Suppose we want the lattice parameter c of Zr3Mo2N5 (R-3m) to be 37.678 Å, give or take 0.020 Å. What pressure is needed? Calculations with PBEsol, using VASP, will tell us. Only the following settings are available for the runs: 0, 2, 4 and 6 GPa.

The first run, at 4 GPa, gives 37.705 Å. At the moment the value is too high. It helps to recall that pressure usually shortens the lattice parameters. Following this, we choose 6 GPa, and the result is 37.629 Å. No setting meets the tolerance. The target of 37.678 Å falls between the results for 4 GPa and 6 GPa, which are next to each other in the list of settings. Of these, 4 GPa comes closest, giving 37.705 Å. Drawing a straight line between the two results suggests the target would be reached at roughly 4.7 GPa.